The task is to find, among 11 crystals that contain nitrogen, one with a density of 11.31 g/cm³, to within 0.30 g/cm³. Each candidate is calculated separately with WC in SIESTA 5.4.2. The following table gives the known mean atomic mass of every candidate.

```
candidate           mean atomic mass (u)
LuYN2 (P-3m1)                         73
ZrHf3Nb2N6 (P-3m1)                    75
YAl3N4 (Pm-3m)                        28
In2PN (R3m)                           69
Hf3Si3N8 (Pm)                         52
GaN (wurtzite)                        42
Ge2SnN4 (R3m)                         46
GaN (zinc blende)                     42
GaH3NF3 (Aem2)                        18
Y2AlInN4 (P3m1)                       47
TaMo2N3 (P-62m)                       69
```

To choose among the candidates, we use what earlier results for crystals that contain nitrogen show: a higher mean atomic mass mostly comes with a higher density.

The first candidate is Y2AlInN4, with a density of 5.00 g/cm³.

Since the result lies below the target, we turn to a crystal with a higher mean atomic mass. This is ZrHf3Nb2N6, at 75 u, and it gives 11.02 g/cm³.

This crystal is the one that was looked for, so the search ends here.